### Determination of the pressure at which VPb2BiO6 (P4/mmm) attains a specified volume per atom

Calculations with PBEsol in VASP are used to establish the pressure that gives VPb2BiO6 (P4/mmm) a volume per atom of 13.446 Å³, to within 0.030 Å³. Only the settings 0, 2, 4 and 6 GPa can be used for runs.

The search is begun at 0 GPa, where 14.043 Å³ is found. Because pressure lowers the volume per atom, a value that is too high indicates on which side the search should continue. Accordingly, 4 GPa is tried next, and 13.619 Å³ is obtained. A linear estimate from the last two results places the target near 5.6 GPa. The closest setting available is 6 GPa, which yields 13.427 Å³. The result agrees with the target, 13.446 Å³, to within the tolerance. The search is therefore stopped.

The calculations referred to above are collected in the table that follows, listed in sequence.

| pressure (GPa) | volume per atom (Å³) |
|---|---|
| 0 | 14.043 |
| 4 | 13.619 |
| 6 | 13.427 |